**The longitudinal speed of sound of crystals that contain carbon: locating a target value**

This example searches among 9 crystals that contain carbon. The goal is a longitudinal speed of sound of 8.7 km/s, within 0.1 km/s. Each run calculates one candidate with r2SCAN in VASP 6.6.1. The table lists the known mean atomic mass of each candidate.

```json
[
  {"candidate": "Ti3AlC", "structure": "Pm-3m", "mean atomic mass (u)": 36.5},
  {"candidate": "Sc3TlC", "structure": "Pm-3m", "mean atomic mass (u)": 70.3},
  {"candidate": "Nb4CN3", "structure": "Pm-3m", "mean atomic mass (u)": 53.2},
  {"candidate": "SiC", "structure": "I2_12_12_1", "mean atomic mass (u)": 20.0},
  {"candidate": "ZrTaCN", "structure": "P4/mmm", "mean atomic mass (u)": 74.5},
  {"candidate": "Al4CN2O", "structure": "I-42m", "mean atomic mass (u)": 20.5},
  {"candidate": "LuYB4C4", "structure": "P4/m", "mean atomic mass (u)": 35.5},
  {"candidate": "MoC", "structure": "WC type", "mean atomic mass (u)": 54.0},
  {"candidate": "ZrNbC2", "structure": "P-3m1", "mean atomic mass (u)": 52.0}
]
```

Among crystals that contain carbon, a higher mean atomic mass mostly goes with a lower longitudinal speed of sound. This is known from earlier results, and it guides our choice.

We start with SiC. The result is 11.1 km/s.

The result lies above the target. So we turn to ZrNbC2, which has a higher mean atomic mass of 52.0 u. Its value is 8.7 km/s.

This crystal meets the target of 8.7 km/s. We stop after two runs.